**Finding the share of N replaced by P that sets the lattice parameter a of BN (wurtzite)**

For BN (wurtzite), the share of N replaced by P is adjusted until the lattice parameter a comes to 2.89 Å, within 0.03 Å. The lattice parameter a is calculated with GFN1-xTB in tblite. Runs are available only at 0, 37.5, 50, 75 and 100 %.

At 100 %, the first run gives 3.22 Å.

The starting setting was the most extreme one available. Its value exceeded the target. Settings on the far side do not exist, so the search moved the other way. With 50 %, the value is 2.91 Å. The search finished after two runs. The last result is within the tolerance.